Setting the volume per atom of ZrCo2Si2 (I4/mmm) by adjusting the strain along [001] under uniaxial stress

At what strain along [001] under uniaxial stress does ZrCo2Si2 (I4/mmm) get a volume per atom of 13.539 Å³, within 0.010 Å³? Calculations with PBE in VASP answer that. The available runs are at -1.5, 0, +1.5 and +3 %, and computing at any other setting was not possible.

I began at +1.5 % and got 13.634 Å³.

Here the physics helps: stretching a crystal usually gives it more volume. With the current value too high, the search moves to -1.5 %, giving 13.460 Å³.

Linearly, the last two runs point to about -0.1 %. I used 0 %, the nearest setting, and got 13.540 Å³.

That matches 13.539 Å³ within tolerance, so the search is done.